We look for the biaxial strain in the (0001) plane that brings the volume per atom of AlGaO3 (R3c) to 9.12 Å³, with a tolerance of 0.01 Å³. The calculations use PET-MAD-S 1.6 as implemented in UPET 0.3.1. Runs can be carried out at -1, -0.5, 0, +0.5 and +1 % but not in between or beyond these settings.

We start at 0 %, which gives 9.06 Å³. It is well established that stretching a crystal usually gives it more volume. With the current value too low, the sensible next choice is +0.5 %, and it yields 9.12 Å³. That is within the tolerance, so the search stops here.